**Screening of films that contain nitrogen by ionisation energy**

To find which of 9 films that contain nitrogen has an ionisation energy of 5.63 eV within 0.09 eV, calculations with PBE in CP2K 2026.2 were carried out candidate by candidate.

The following table gives the mean nearest-neighbour distance of the candidates, taken from earlier calculations.

| candidate | crystal structure | film | mean nearest-neighbour distance (Å) |
|---|---|---|---|
| Al2GaP2N(100) | I-4m2 | 7.3 Å | 2.114 |
| ScN(001) | rock salt | 6.7 Å | 2.201 |
| BN(110) | zinc blende | 7.7 Å | 1.518 |
| NbNO(100) | I4_1md | 3.9 Å | 1.938 |
| AlN(001) | rock salt | 4.0 Å | 2.035 |
| ScAlGaN3(010) | Imm2 | 8.8 Å | 2.089 |
| TaNO(001) | P2_1/c | 7.6 Å | 1.936 |
| GaN(10-10) | wurtzite | 11.2 Å | 1.918 |
| GaIn2N3(110) | – | 11 Å, Ga at the surface | 2.059 |

In the search, use was made of the tendency, seen in earlier results for films that contain nitrogen, of a larger mean nearest-neighbour distance to go mostly with a lower ionisation energy.

For BN(110), the first candidate, the calculation gave 6.69 eV. Too high a result led to the choice of a crystal with a larger mean nearest-neighbour distance, namely GaN(10-10) (1.918 Å), which yielded 5.70 eV. This crystal is thus the one that was looked for, and no further candidates were calculated.